### Selecting crystals of four elements by mean nearest-neighbour distance

Among 13 crystals of four elements, the target is a mean nearest-neighbour distance of 2.1353 Å to within 0.0200 Å. Calculations use CHGNet 0.3.0 in the chgnet package and treat one candidate at a time.

The following table gives the known mean atomic mass of every candidate.

| candidate | mean atomic mass (u) |
|---|---|
| CsRbVF6 (F-43m) | 42.59 |
| ZrHfGeO6 (P3m1) | 48.70 |
| Sc2AlGaN4 (P3m1) | 30.33 |
| Li2TaVO6 (R-3) | 34.18 |
| SrCaCu2O4 (I4/mmm) | 39.85 |
| Ga3InCu4O8 (P-3m1) | 44.14 |
| Cd2Hg2SeS3 (P3m1) | 100.14 |
| Al2Ga4P3N3 (P3m1) | 38.98 |
| Al3As2PO12 (C2) | 25.21 |
| LaLuAl2O6 (I-42m) | 46.38 |
| Ni3GeS4O (P-6m2) | 43.66 |
| ZrTiNbN3 (Imm2) | 45.67 |
| AlGa2InP4 (I-42m) | 50.64 |

Earlier results show a trend for crystals of four elements. Those whose mean atomic mass is higher mostly have a larger mean nearest-neighbour distance, and this guides the selection.

1. The search begins with Ga3InCu4O8, which gives 1.9132 Å.
2. The result falls short of the target. Moving to a higher mean atomic mass, we take ZrHfGeO6 (48.70 u), which gives 2.1253 Å.

This is the crystal the search was looking for.